**Target mean nearest-neighbour distance for Ga3InSb2AsP (Cm): search over thickness of a film with (010) faces**

Goal: a mean nearest-neighbour distance of 2.4890 Å for Ga3InSb2AsP (Cm), within 0.0003 Å, by varying the thickness of a film with (010) faces. All runs use MACE-MPA-0 in MACE. Runs are possible only at 4.2, 6.3, 8.4 and 10.5 Å.

Run 1 at 6.3 Å: 2.4778 Å. The result lies below the target, and a single run gives no direction. The run at 8.4 Å gives 2.4882 Å. The direction was right but the step too short. Going further, to 10.5 Å, gives 2.4889 Å. This is within the tolerance, so the search ends.